Task: find which of 9 tin-doped crystals that contain arsenic has a maximum gap near the Fermi level of 1.3 eV, within 0.1 eV. The maximum gap near the Fermi level is calculated for one candidate at a time with PBE in GPAW 26.7.0. Starting point: change in volume per atom per candidate, from earlier calculations.

```
candidate,crystal structure,defect,change in volume (%)
Al5SbAs4,I-4,"Sn-doped, cell of 40 atoms",0.243
Ga3AlAs4,P3m1,"Sn-doped, cell of 32 atoms",2.295
Al2AsP,P3m1,"Sn-doped, cell of 36 atoms",1.461
BAs,wurtzite,"Sn-doped, −2% biaxial strain in the (0001) plane, cell of 36 atoms",0.844
GaAl3As4,P-4m2,"Sn-doped, cell of 32 atoms",2.088
Al3As2P,Imm2,"Sn-doped, cell of 30 atoms",1.436
Ga2AsP,R3m,"Sn-doped, cell of 32 atoms",2.561
Ga3AsP2,P3m1,"Sn-doped, cell of 24 atoms",3.265
B2SbAs,P-4m2,"Sn-doped, cell of 32 atoms",1.543
```

Among tin-doped crystals that contain arsenic, a larger change in volume per atom has mostly gone with a smaller maximum gap near the Fermi level in earlier results, and the search uses this to choose the next candidate.

Starting with Sn-doped BAs, the calculated maximum gap near the Fermi level is 0.8 eV. The value falls short of the target. Next is Sn-doped Al5SbAs4, which has a smaller change in volume per atom (0.243 %). Result: 1.3 eV. The search ends here with this crystal. Total: two runs.